## Searching over the strain along [111] under uniaxial stress for a wanted density of InN (zinc blende)

For InN (zinc blende), we want to find the strain along [111] under uniaxial stress at which the density comes to 6.96 g/cm³, within 0.01 g/cm³. We answer this with calculations using LDA in CP2K. Before we look for an answer, keep in mind that calculations can only be run at a fixed set of settings, namely -2, -1, 0, +1 and +2 %.

The first run, at 0 %, gives 7.00 g/cm³. At this point the result is too high. Here a basic fact helps us: stretching a crystal usually lowers its density. Following it, we choose +2 % for the next run and obtain 6.93 g/cm³. A linear estimate from the last two runs puts the target at about +1.1 %. The nearest setting we can use is +1 %, which gives 6.96 g/cm³. That result lies within the tolerance, and we can stop here. The search took three runs.